## Searching among films with (010) faces that contain oxygen for a chosen electron affinity

Calculations with r2SCAN, run in VASP 6.6.1, are used here to find which of 13 films with (010) faces that contain oxygen has an electron affinity of 5.211 eV, within a tolerance of 0.100 eV, testing one candidate at a time.

The table below gives the band gap for each candidate, taken from earlier calculations.

| candidate | crystal structure | film | band gap (eV) |
|---|---|---|---|
| SnSiO4(010) | Cmmm | 12.9 Å | 2.191 |
| Y2Si2O7(010) | P2_1/c | 5.4 Å | 4.298 |
| Ta2O5(010) | Pmmn | 6.5 Å | 2.374 |
| Li3Al2GaO6(010) | C2/m | 4.3 Å | 3.083 |
| ThTi2O6(010) | C2/m | 7.6 Å | 3.564 |
| KTlO(010) | C2/m | 3.6 Å | 2.043 |
| SiGeN2O(010) | Cc | 11.3 Å | 2.930 |
| AlAgO2(010) | Pna2_1 | 3.4 Å | 1.936 |
| Si2N2O(010) | Cmc2_1 | 11.1 Å | 3.693 |
| Na2SeO4(010) | Fddd | 5.2 Å | 4.543 |
| KClO3(010) | P2_1/m | 8.4 Å | 5.709 |
| Zr2HfTiO8(010) | Cmmm | 10.3 Å | 1.886 |
| Mg5ZnO6(010) | Cmmm | 12.7 Å | 3.008 |

Earlier results for films with (010) faces that contain oxygen show that those with a larger band gap mostly have a smaller electron affinity. This trend guides the choice among the candidates.

The calculation for Li3Al2GaO6(010), the first candidate, gives 2.592 eV.

To bring the value up toward the target, we take Zr2HfTiO8(010), with a smaller band gap of 1.886 eV. Its result is 5.167 eV.

The target of 5.211 eV has now been reached closely enough, and this crystal ends the search after two runs.